Finding a target substitution energy among lead-doped crystals

Among 14 lead-doped crystals, one with a substitution energy of 7.4 eV, within 0.3 eV, is sought. Calculations use MACE-MPA-0 in MACE 0.3.16, for one candidate at a time.

The following table lists the distance to the site's neighbours of the candidates. All values come from earlier calculations.

| candidate | crystal structure | defect | mean distance to neighbours (Å) |
|---|---|---|---|
| InAs | rock salt | Pb-doped, cell of 32 atoms | 2.96 |
| AlBN2 | P3m1 | Pb-doped, cell of 36 atoms | 2.09 |
| Cu6As2P3Br3 | R3 | Pb-doped, cell of 28 atoms | 3.12 |
| GaAlN2 | P3m1 | Pb-doped, cell of 32 atoms | 2.18 |
| Ga2CuAgSe4 | I-4 | Pb-doped, cell of 32 atoms | 2.92 |
| AlAgHg2S4 | I-42m | Pb-doped, cell of 40 atoms | 2.89 |
| Zr7HfN8 | C2/m | Pb-doped, cell of 32 atoms | 2.45 |
| Al4C3 | R-3m | Pb-doped, cell of 28 atoms | 2.14 |
| HfTi2CN2 | I4/mmm | Pb-doped, cell of 30 atoms | 2.38 |
| Sc2AlInN4 | C2/m | Pb-doped, cell of 32 atoms | 2.41 |
| AlGaO3 | R32 | Pb-doped, cell of 40 atoms | 2.19 |
| MgO2 | Pa-3 | Pb-doped, cell of 48 atoms | 2.24 |
| Ni2BiAs | P-6m2 | Pb-doped, cell of 32 atoms | 2.67 |
| LiHg | CsCl type | Pb-doped, cell of 32 atoms | 2.95 |

Earlier results for lead-doped crystals show that those with a larger distance to the site's neighbours mostly have a lower substitution energy. This guides the choice of candidate.

The search begins with Pb-doped Cu6As2P3Br3, which gives a substitution energy of -0.4 eV. Since the result is too low, Pb-doped AlGaO3 comes next. Its distance to the site's neighbours of 2.19 Å is smaller. The calculation gives 7.3 eV. This is the crystal that was sought.